To find which of 13 crystals that contain niobium reaches a formation energy of −3.2104 eV/atom (within 0.1000 eV/atom), I calculated candidates one after the other using PBEsol in Quantum ESPRESSO. Below is the mean atomic mass of each candidate, which was known beforehand.

| candidate | structure | mean atomic mass (u) |
|---|---|---|
| Ba2NbPbO6 | P4/mmm | 67.08 |
| Nb2S5 | I4/mmm | 49.44 |
| Zr2HfNbN4 | R3m | 63.73 |
| Nb2VW3 | Cmmm | 131.38 |
| YScTaNbO8 | P2 | 44.64 |
| YNbO4 | P4/nbm | 40.97 |
| BaNbS3 | P6_3/mmc | 65.28 |
| HfTiNbWN4 | P2/m | 69.89 |
| Ti5NbN6 | C2/m | 34.69 |
| Nb4Fe4SbAs3 | P-43m | 78.46 |
| Nb3V2N5 | Amm2 | 45.06 |
| Nb3WO8 | Immm | 49.21 |
| TaNbTe8 | P422 | 129.47 |

The guide here was a trend from earlier results for crystals that contain niobium, in which a higher mean atomic mass mostly comes with a higher formation energy.

Starting with Nb2VW3, I got a formation energy of −0.0565 eV/atom.

With the result too high, YNbO4 came next because of its lower mean atomic mass (40.97 u). It gave −3.2617 eV/atom.

The target is met by YNbO4, with −3.2617 eV/atom, and the search needed two runs.